This search looks among 17 crystals of two elements for one whose Young's modulus is 193.70 GPa within 20.00 GPa, calculating candidates one by one with vdW-DF-cx in SIESTA.

The table below gives the volume per atom of each candidate, taken from earlier calculations.

```
candidate             volume per atom (Å³)
VMn (CsCl type)                     11.511
Sb2Te3 (R-3m)                       32.736
GeSe2 (CdI2 type)                   22.611
PbSe (NiAs type)                    29.705
ZrSe2 (CdI2 type)                   24.581
GeS2 (Pa-3)                         18.407
Mg2Pb (antifluorite)                27.280
SeS (C2)                            22.538
Si3N4 (Fd-3m)                        8.447
SnO2 (fluorite)                     11.399
PtTe2 (CdI2 type)                   25.186
HfN (rock salt)                     11.540
MgI2 (CdI2 type)                    34.142
InAs (rock salt)                    23.247
InP (WC type)                       21.838
TiN (rock salt)                      9.437
SnC (zinc blende)                   16.528
```

Among crystals of two elements, a larger volume per atom has mostly gone with a lower Young's modulus in earlier results, which helped direct the search.

The first calculation, for HfN, yields 400.48 GPa. The value exceeds the target, so the next candidate has a larger volume per atom. This is SeS, with 22.538 Å³, and it gives 48.02 GPa. The straight line through the last two points reaches the target at a volume per atom near 17.992 Å³, and GeS2, whose volume per atom of 18.407 Å³ is closest among those left, yields 45.59 GPa. The result for GeS2 runs against the rule of thumb and away from the target, indicating that the volume per atom does not fully determine it. The search proceeds. To raise the result, we choose a crystal with a smaller volume per atom, SnC at 16.528 Å³, which gives 194.93 GPa. The search thus ends with this crystal as the one that was sought.